**Target electron affinity of GaS (P6_3/mmc): scan over number of layers**

The task was to find the number of layers at which the electron affinity of GaS (P6_3/mmc) reached 4.03 eV, within 0.01 eV. This was answered with calculations using LDA in GPAW. The geometries came from an earlier relaxation with PBE+D3(BJ). Runs could be carried out only at 1, 2, 3 and 4 layers.

Starting at 2 layers, the calculation returned 4.19 eV. The value was above the target. Since a single run gave no direction, we tried 1 layer next, which gave 4.04 eV. This was close enough to the target, and we stopped the search at that point.